At which strain along [11-20] under uniaxial stress does the volume per atom of Ti (hcp) reach 18.33 Å³, within 0.01 Å³? We answer this with GFN1-xTB calculations in tblite 0.8.0. We can only run the calculations at -1, -0.5, 0, +0.5 and +1 %.

Run one is at 0 %. It gives 18.30 Å³. The current value is too low. From physics, stretching a crystal usually gives it more volume. That points us to +1 %, and the run gives 18.36 Å³. Following a straight line through the two latest results, the target should lie near +0.50 %. The run at +0.5 %, the nearest setting, gives 18.33 Å³. The value lies within the tolerance of the target, so no further runs are needed.